The question addressed here is which pressure gives Sc2InN3 (P-3m1) a mean nearest-neighbour distance of 2.2679 Å, with a tolerance of 0.0009 Å. The answer is obtained from PBE calculations in VASP 6.6.1. Calculations are available only at the following settings: 0, 1.5, 3 and 4.5 GPa.

Starting at 0 GPa, the value obtained is 2.2734 Å. The present value is too high. As pressure usually brings the atoms closer together, the appropriate next setting is 3 GPa. The calculation at this setting gives 2.2617 Å. The straight line through the two latest results crosses the target at about 1.4 GPa. Accordingly, the next run is made at 1.5 GPa, the closest available setting. It gives 2.2674 Å. This is sufficiently close to 2.2679 Å, and the search concludes at this point.